The pressure is varied until the lattice parameter b of TiMoSnC (Pmm2) comes to 3.068 Å, within 0.005 Å. The runs use LDA in CP2K. The available settings are 0, 1.5, 3 and 6 GPa, and no others can be run.

The search starts at 0 GPa. The result is 3.093 Å.
So far the result is too high. It is known that pressure usually shortens the lattice parameters. This points to 1.5 GPa as the next setting, which gives 3.065 Å.
This is within the tolerance, and the search ends after two runs.
If one interpolates between the runs, exactly 3.068 Å falls at about 1.34 GPa.